Using PBEsol in GPAW 26.7.0, we calculate the minimum direct gap of 11 films that contain sulfur one at a time until one comes to 4.3 eV, within 0.1 eV.

The following table summarises what earlier calculations tell us about the mean nearest-neighbour distance of each candidate.

```
candidate         crystal structure    film  mean nearest-neighbour distance (Å)
BaSeS3(100)                  P2_1/m   5.4 Å                                 2.39
Cd2HgSeS2(11-20)               P3m1   6.3 Å                                 2.50
Sn2SeS(11-20)                  R-3m   8.3 Å                                 2.67
In2CuPS2(100)                 I-4m2   8.0 Å                                 2.38
Ge3Sn2Te3S2(010)                 Cm   6.2 Å                                 2.61
Na2SO4(010)                    Fddd   7.3 Å                                 1.72
Sn2SeS3(110)                   Imm2   5.2 Å                                 2.50
BeS(10-10)                 wurtzite  17.7 Å                                 2.07
Ag2GeS3(010)                 Cmc2_1   6.9 Å                                 2.28
MgCdSeS(11-20)                  R3m   4.2 Å                                 2.43
Na4ZnCdS4(001)                 I222  21.8 Å                                 2.54
```

For films that contain sulfur, earlier results suggest that the minimum direct gap is mostly smaller where the mean nearest-neighbour distance is larger. We let this guide the search.

The first candidate is MgCdSeS(11-20), and its minimum direct gap comes out as 2.6 eV. Since this falls short, the next candidate should have a smaller mean nearest-neighbour distance. We take BeS(10-10), with 2.07 Å, and get 3.9 eV. That is too low, so next comes a crystal with a smaller mean nearest-neighbour distance: Na2SO4(010), whose mean nearest-neighbour distance is 1.72 Å. It gives 4.3 eV. This is the crystal we were looking for, and the search ends here.